For GeC (wurtzite), the density depends on the biaxial strain in the (0001) plane. We look for the setting that gives 5.46 g/cm³, within 0.01 g/cm³, using GFN1-xTB in tblite. The available settings are limited to -1, 0, +1 and +2 %. Other settings cannot be computed.

We start at −1 %. The result is 5.75 g/cm³. Here the result is too high. Since stretching a crystal usually lowers its density, we can tell where to look rather than guess. The next run uses +1 %, and it yields 5.56 g/cm³.

A linear estimate from the last two runs puts the target at about +2.1 %. The closest setting we can use is +2 %, and it gives 5.47 g/cm³. That is close enough to 5.46 g/cm³, and we can stop here.

All runs mentioned above are shown in the table below. Their order follows the order of the work.

| strain (%) | density (g/cm³) |
|---|---|
| −1 | 5.75 |
| 1 | 5.56 |
| 2 | 5.47 |